### Selecting one of the crystals of space group Pm that contain nitrogen by its band gap

Among 8 crystals of space group Pm that contain nitrogen, we look for one with a band gap of 3.094 eV ± 0.100 eV. Candidates are calculated one by one with PBEsol0 in VASP 6.6.1. Before these calculations, the structures were relaxed with PBE. The mean atomic mass of each candidate is already known:

| candidate | mean atomic mass (u) |
|---|---|
| GeSn2N4 | 52 |
| Al7GaN8 | 23 |
| Si2GeN4 | 26 |
| Al7BN8 | 19 |
| Hf2GeN4 | 69 |
| Al7InN8 | 26 |
| ScAl7N8 | 22 |
| Al2BAsN4 | 24 |

Among crystals of space group Pm that contain nitrogen, a higher mean atomic mass has mostly gone with a smaller band gap in earlier results, and the search uses this.

1. Al7BN8 is calculated first and gives 5.900 eV.
2. This is too high, so the next candidate has a higher mean atomic mass: Hf2GeN4, at 69 u. It gives 3.110 eV.

The result meets the target, so this crystal ends the search.